# Determination of the share of Al replaced by In at which GaAlSb2 (P3m1) reaches a target lattice parameter c

Target: lattice parameter c of GaAlSb2 (P3m1) equal to 7.20 Å, tolerance 0.01 Å. Variable: share of Al replaced by In. Method: MACE-MPA-0. Program: MACE 0.3.16. Runs are available only at the following settings: 0, 25, 50, 75 and 100 %.

Starting at 75 %, the result is 7.32 Å. Result too high. To establish the direction, the next run is at 100 %: 7.39 Å. A straight line through the two most recent results crosses the target at approximately 32 %. Calculated at 25 %: 7.20 Å. The tolerance is met. No further runs are made.

The table records each run in the sequence in which it was performed.

| share replaced (%) | c (Å) |
|---|---|
| 75 | 7.32 |
| 100 | 7.39 |
| 25 | 7.20 |